# Screening crystals that contain mercury for a target formation energy

Among 13 crystals that contain mercury, which reaches a formation energy of -1.820 eV/atom to within 0.040 eV/atom? GPAW 26.7.0 calculations with r2SCAN+D3(BJ), one candidate at a time, will tell.

The candidates and their known mean atomic mass:

| candidate | mean atomic mass (u) |
|---|---|
| HgI (wurtzite) | 163.75 |
| Hg2SO4 (P2/c) | 71.03 |
| HgSe (zinc blende) | 139.78 |
| HgCl (I4/mmm) | 118.02 |
| ZnHgSeS (P3m1) | 94.25 |
| HgI (rock salt) | 163.75 |
| HgSnSe2 (R3m) | 119.31 |
| HgPbTe2 (R3m) | 165.75 |
| Hg2TeO3 (Pma2) | 96.13 |
| HgPbF6 (P4/mmm) | 65.22 |
| HgI (I4/mmm) | 163.75 |
| HgI (zinc blende) | 163.75 |
| HgBr (rock salt) | 140.25 |

Among crystals that contain mercury, a higher mean atomic mass has mostly gone with a higher formation energy in earlier results, and the search uses this. The calculation for HgI (wurtzite), the first candidate, yields -0.180 eV/atom. Too high, so next comes a crystal with a lower mean atomic mass: HgPbF6, at 65.22 u. It gives -1.808 eV/atom. The crystal fits the target -1.820 eV/atom. The search is finished.